Which of 13 crystals of space group Imm2 has a minimum direct gap of 0.833 eV (tolerance 0.100 eV)? Candidates are evaluated sequentially with r2SCAN in VASP. For each candidate, the volume per atom is available from earlier calculations and is given in the table below.

\begin{tabular}{lr}
\hline
candidate & volume per atom (Å³) \\
\hline
CsRbSnI5Cl & 43.6 \\
Mg5Te2Se2S & 28.2 \\
CsRbSnI5F & 43.6 \\
Ga2Se3 & 25.3 \\
LuScAlN3 & 11.2 \\
Mg2Cd3O5 & 14.3 \\
CsRbSnI5Br & 44.0 \\
Ga3P2N & 16.9 \\
Mg2SiH2O5 & 11.5 \\
SiSn2 & 29.6 \\
Mg5TeSeS3 & 25.2 \\
CsRbPdBr5Cl & 32.6 \\
SrSi6N8 & 11.7 \\
\hline
\end{tabular}

Previous results for crystals of space group Imm2 establish a tendency for the minimum direct gap to be smaller where the volume per atom is larger. The search makes use of this.

1. The first calculation, for Mg2SiH2O5, yields 5.341 eV.
2. The next candidate, CsRbSnI5Br, has a larger volume per atom of 44.0 Å³, chosen because the last result was too high. Its result is 0.518 eV.
3. The last value lies below the target. Moving to a smaller volume per atom, CsRbSnI5Cl (43.6 Å³) is calculated, and 0.640 eV is obtained.
4. The result is too low. Next is a crystal with a smaller volume per atom: CsRbPdBr5Cl, with 32.6 Å³. It gives 0.830 eV.

As this result lies within tolerance of the target value, this crystal is the one sought.